### Determination of the pressure at which BaSrZrHfO6 (Pmmm) attains a specified density

A value of the pressure is sought for which BaSrZrHfO6 (Pmmm) has a density of 7.15 g/cm³, within 0.02 g/cm³. The density is calculated with PBEsol using VASP 6.6.1. No settings other than 0, 2.5, 5, 7.5 and 10 GPa are available for runs.

At 0 GPa, a value of 6.89 g/cm³ is obtained. The current value being too low, the next setting is taken on the side indicated by the fact that pressure raises the density. At 2.5 GPa, 6.99 g/cm³ is found. A linear estimate from the last two results places the target near 6.5 GPa. The closest setting available is 7.5 GPa, which yields 7.18 g/cm³. The target lies between the results at 2.5 GPa and 7.5 GPa, so 5 GPa is tried next. It gives 7.09 g/cm³. The results for 5 GPa and 7.5 GPa, two adjacent settings, bracket the target of 7.15 g/cm³, yet neither lies within the tolerance, so no setting can be given. Of the two, 7.5 GPa comes closest, with 7.18 g/cm³. The target is reached at about 6.7 GPa when a straight line is drawn between the two results.